Among 13 crystals that contain cadmium, we look for one whose band gap comes to 1.644 eV, with a tolerance of 0.100 eV. We compute the band gap candidate by candidate, using HISS in the unnamed code. Before these calculations, we relax the crystal structures with HSE06. The table below lists the known mean atomic mass of each candidate.

<table>
<tr><th>candidate</th><th>structure</th><th>mean atomic mass (u)</th></tr>
<tr><td>Mg2Cd3Te5</td><td>I-4m2</td><td>102.38</td></tr>
<tr><td>Mg2CdHg2Te5</td><td>C222</td><td>120.02</td></tr>
<tr><td>CdSn4Se5</td><td>I4/m</td><td>98.21</td></tr>
<tr><td>CdSiN2</td><td>Pna2_1</td><td>42.13</td></tr>
<tr><td>CdHg2Se2S</td><td>Cmc2_1</td><td>117.27</td></tr>
<tr><td>ZnCd5Se6</td><td>C2</td><td>91.77</td></tr>
<tr><td>Cd5S4O</td><td>I-4m2</td><td>70.63</td></tr>
<tr><td>La2MnCdO6</td><td>R-3</td><td>54.12</td></tr>
<tr><td>Cd2SiSnP4</td><td>I-4</td><td>61.94</td></tr>
<tr><td>ZnCd2Se3</td><td>I2_12_12_1</td><td>87.85</td></tr>
<tr><td>Zn2CdSe3</td><td>I2_12_12_1</td><td>80.01</td></tr>
<tr><td>Mg2CdSeS2</td><td>Cmc2_1</td><td>50.69</td></tr>
<tr><td>Mg2ZnCdSe4</td><td>I-42m</td><td>67.79</td></tr>
</table>

The choice follows a trend from earlier results. In crystals that contain cadmium, the band gap is mostly smaller when the mean atomic mass is higher.

1. We start with Cd2SiSnP4, whose band gap comes out at 2.393 eV.
2. This is above the target, so we pick a crystal with a higher mean atomic mass next: Zn2CdSe3, with a mean atomic mass of 80.01 u. It gives 1.648 eV.

The result falls within the tolerance, so this is the crystal the search is after.